Finding the pressure that gives LuNbO4 (P-4m2) the mean nearest-neighbour distance we want

Here we're looking for the pressure that gives LuNbO4 (P-4m2) a mean nearest-neighbour distance of 2.042 Å, within 0.001 Å. The calculations are done with WC in Quantum ESPRESSO. We can only run it at 0, 5, 10 and 20 GPa, so those are the settings to pick from.

At 0 GPa, the result is 2.050 Å.

The value so far is too high, and we know that pressure usually brings the atoms closer together. That points us to 10 GPa, which gives 2.042 Å.

This result meets the target within the tolerance, and with two runs made, we're finished.